### The lattice parameter b of Ga5As3N2 (Imm2) as a function of pressure

At what pressure would the lattice parameter b of Ga5As3N2 (Imm2) reach 18.7171 Å, within 0.0100 Å? Calculations with PBEsol in VASP were used to find out. Only a fixed set of settings was available for the simulations: 0, 3, 6 and 12 GPa.

The first run, at 0 GPa, gave 18.8239 Å. With the current value too high, the search drew on a basic fact: pressure usually shortens the lattice parameters. Following it, the next run was made at 3 GPa and gave 18.7214 Å. That settled it. The result lay within the tolerance, and two runs had been enough.